Finding the right biaxial strain in the (0001) plane for a target in-plane stress of InAg3 (P-3m1)

The question here: at what biaxial strain in the (0001) plane does the in-plane stress of InAg3 (P-3m1) reach 1.7 GPa, within 0.3 GPa? We answer it with r2SCAN calculations in VASP 6.6.1. Keep in mind that the runs are limited to -2.4, -1.2, +1.2 and +2.4 %.

A first run at +2.4 % comes out at 2.8 GPa. The current value is too high. From physics, more stretching needs more tensile stress, so the search moves on to −1.2 %. The result is −1.8 GPa. The last two runs, joined by a straight line, point to roughly +1.5 %. We take +1.2 %, the nearest option, which gives 1.6 GPa. The run at +1.2 % gives 1.6 GPa, close enough to 1.7 GPa, and we stop after three runs.